### Finding the pressure at which Cu (fcc) reaches a target lattice parameter a

Calculations with PBEsol in Quantum ESPRESSO were used to determine the pressure at which Cu (fcc) attains a lattice parameter a of 3.5471 Å, within 0.0020 Å. Only the settings 0, 1.5, 3 and 6 GPa are accessible in the present set of runs.

We started at 0 GPa, which gives 3.5569 Å.

At this stage the result was too high. It is known that pressure usually shortens the lattice parameters, so 3 GPa was chosen next, giving 3.5392 Å.

At 1.5 GPa, the setting closest to the linear estimate of 1.7 GPa, the result is 3.5475 Å.

Since this result is within the tolerance, no further runs were needed. In total, the search took three runs.